Problem: which of 10 films that contain aluminium has an electron affinity of 4.03 eV, within 0.07 eV? The electron affinity is calculated with HSE06 in VASP, one candidate at a time. The crystal structures had been relaxed with PBE beforehand. Previous calculations provide the band gap of all candidates. They are collected in the following table.

```
candidate	crystal structure	film	band gap (eV)
AlIn2P3(11-20)	P3m1	6.2 Å	1.37
AlInBiSb(11-20)	R3m	6.9 Å	0.51
AlGa2N3(11-20)	P3m1	9.5 Å	2.96
Al3Ga2As5(11-20)	R3m	8.1 Å	1.76
Al2SbAs(11-20)	R3m	8.5 Å	1.54
Al5As3P2(11-20)	R3m	8.0 Å	1.93
HfAl2PbO6(11-20)	P-3m1	7.0 Å	2.86
Al4SbAsP2(11-20)	R3m	8.1 Å	1.56
AlBAs2(11-20)	R3m	3.7 Å	2.22
CaLaAlO4(100)	I4mm	7.5 Å	4.28
```

The choice is guided by earlier results for films that contain aluminium: in these, a larger band gap mostly comes with a smaller electron affinity. We start with CaLaAlO4(100). The result is 1.50 eV. Too low, so a smaller band gap is chosen: AlIn2P3(11-20), at 1.37 eV. Result: 4.49 eV. A line through the last two points meets the target at a band gap of about 1.82 eV. Al3Ga2As5(11-20), with 1.76 eV, lies closest and yields 3.87 eV. The linear estimate from the last two results is a band gap of about 1.66 eV. The closest remaining candidate is Al4SbAsP2(11-20), at 1.56 eV, which gives 4.02 eV. This is the crystal that was looked for. The search took four runs.